Among 15 crystals that contain gallium, one with a density within 0.300 g/cm³ of 5.854 g/cm³ is sought. Calculations are performed with PBEsol in VASP 6.6.1 for a single candidate at a time. The candidates are listed below together with their mean atomic mass, which is known beforehand.

```
candidate	mean atomic mass (u)
Ga2In4Sb3As3 (Cm)	99
VGaPt2 (Heusler)	128
GaPO4 (Pnma)	27
Sc2Al4GaBN8 (I-4m2)	24
AlGaIn4As3P3 (Cm)	73
GaIn3Pt2 (P-4m2)	134
Ga3Ag2Sn (C2/m)	91
Ga2O3 (P3_121)	37
Ga2Au2Bi3Sb (Pm)	160
BaGaBH2O3 (P6_3/m)	33
NaLi2Ga2 (I4/mmm)	35
YMgGaO4 (I4mm)	35
AlGaHgO4 (R3m)	52
EuGa2 (P6/mmm)	97
AlGaInN3 (Cm)	42
```

Among crystals that contain gallium, a higher mean atomic mass has in earlier results mostly gone with a higher density, and the selection is guided accordingly. Starting with Sc2Al4GaBN8, one obtains a density of 3.728 g/cm³. Since the result is too low, the search moves to a higher mean atomic mass. The candidate AlGaHgO4, whose mean atomic mass is 52 u, gives 7.519 g/cm³. A linear estimate from the last two results places the target near a mean atomic mass of 40 u. The nearest remaining candidate is AlGaInN3, with 42 u, which yields 5.697 g/cm³. This crystal therefore meets the target of 5.854 g/cm³, and the search concludes after three runs.